This section locates, by PBEsol calculations in GPAW 26.7.0, the pressure for which the lattice parameter a of HfSn3O8 (Pmmm) equals 3.5385 Å within 0.0010 Å. Calculations are available only at 0, 1.5, 3, 4.5 and 6 GPa.

The calculation at 6 GPa, the starting point, gives 3.5198 Å. It is known that pressure usually shortens the lattice parameters. As the result was too low, the search moved to 4.5 GPa and obtained 3.5265 Å. Drawing a straight line through the last two results gives about 1.8 GPa for the target. At 1.5 GPa, the nearest setting available, the result is 3.5391 Å. With this, the search for 3.5385 Å is complete after three runs.